Screening chlorine-doped crystals for a target substitution energy

Question: which of 11 chlorine-doped crystals has a substitution energy of 3.057 eV, within 0.200 eV? The substitution energy is calculated with SevenNet-l3i5 in SevenNet, one candidate at a time. Each candidate's distance to the site's neighbours, taken from earlier calculations:

| candidate | crystal structure | defect | mean distance to neighbours (Å) |
|---|---|---|---|
| SiSn3O8 | Cmmm | Cl-doped, cell of 24 atoms | 2.416 |
| SiGeN2O | Cm | Cl-doped, cell of 30 atoms | 2.310 |
| Sc2H3F3 | R32 | Cl-doped, cell of 32 atoms | 2.483 |
| ZrHfSi2O8 | I-4 | Cl-doped, cell of 24 atoms | 2.382 |
| CdHgTeSe | R3m | Cl-doped, cell of 28 atoms | 3.057 |
| Mg4ZnO5 | R-3m | Cl-doped, cell of 40 atoms | 2.372 |
| Pb4Se3S | P4/mmm | Cl-doped, cell of 32 atoms | 3.201 |
| Zr2InC | P6_3/mmc | Cl-doped, cell of 32 atoms | 2.496 |
| AlAgO2 | P6_3/mmc | Cl-doped, cell of 32 atoms | 2.339 |
| SrCaRu2O6 | Amm2 | Cl-doped, cell of 30 atoms | 2.220 |
| TiTa3C4 | Pm-3m | Cl-doped, cell of 32 atoms | 2.400 |

For chlorine-doped crystals, earlier results suggest that the substitution energy is mostly lower where the distance to the site's neighbours is larger, so the choice follows the distance to the site's neighbours.

The first candidate, Cl-doped Sc2H3F3, gives 2.613 eV.

To go up, the next choice is Cl-doped SiSn3O8, whose distance to the site's neighbours of 2.416 Å is smaller. It gives 3.152 eV.

This is the crystal that was wanted, and the search ends.